The aim is to find the pressure at which Ga2Cd3Pt3 (Pmm2) has a lattice parameter b of 5.6957 Å (tolerance 0.0100 Å). Calculations were run with PBEsol in GPAW. The available settings are limited to 0, 4, 8 and 16 GPa.

Run 1 is at 0 GPa and gives 5.7834 Å. The value so far is too high. Since pressure usually shortens the lattice parameters, the next run used 4 GPa, which gave 5.7016 Å. This is within the tolerance of the target, so the search ends here.